Search for a prescribed substitution energy among sulfur-doped crystals

This search identifies, among 14 sulfur-doped crystals, a crystal whose substitution energy equals 2.66 eV within 0.20 eV, calculating one candidate at a time (HSE06, the unnamed code).

The distance to the site's neighbours of each candidate is known from earlier calculations, as listed below.

| candidate | crystal structure | defect | mean distance to neighbours (Å) |
|---|---|---|---|
| In3AgP2Te2 | P-4m2 | S-doped, cell of 32 atoms | 2.663 |
| CdSe | rock salt | S-doped, cell of 54 atoms | 2.777 |
| Ga2In5As5P2 | R3m | S-doped, cell of 42 atoms | 2.607 |
| InAgSe2O8 | C2/m | S-doped, cell of 48 atoms | 2.106 |
| Sr3Ti2O7 | I4/mmm | S-doped, cell of 48 atoms | 2.329 |
| Li7TaO6 | R3 | S-doped, cell of 56 atoms | 2.295 |
| Al2CuAgTe4 | I-4 | S-doped, cell of 32 atoms | 2.414 |
| YCuO2 | R-3m | S-doped, cell of 52 atoms | 2.019 |
| Sr2Cu3O5 | Cmmm | S-doped, cell of 40 atoms | 2.106 |
| MgCu2SiSe4 | Pmn2_1 | S-doped, cell of 32 atoms | 2.323 |
| Ti4Bi2O11 | C2/m | S-doped, cell of 34 atoms | 2.352 |
| MgSiO3 | Pnma | S-doped, cell of 40 atoms | 2.189 |
| LaVO4 | P2_1/c | S-doped, cell of 24 atoms | 2.098 |
| Sr5TeSe4 | I4/m | S-doped, cell of 40 atoms | 3.105 |

Earlier results for sulfur-doped crystals show that a larger distance to the site's neighbours mostly goes with a lower substitution energy, which guides the choice.

For S-doped CdSe, the first candidate, the substitution energy is −0.02 eV. This is too low, so a crystal with a smaller distance to the site's neighbours follows: S-doped Al2CuAgTe4 (2.414 Å), giving −0.54 eV. S-doped Al2CuAgTe4 departs from the expected trend, moving away from the target. Factors beyond the distance to the site's neighbours matter, and the search continues. Since the value lies below the target, we turn to S-doped YCuO2, whose distance to the site's neighbours is smaller at 2.019 Å. It gives 2.79 eV. This is the crystal sought, found after three runs.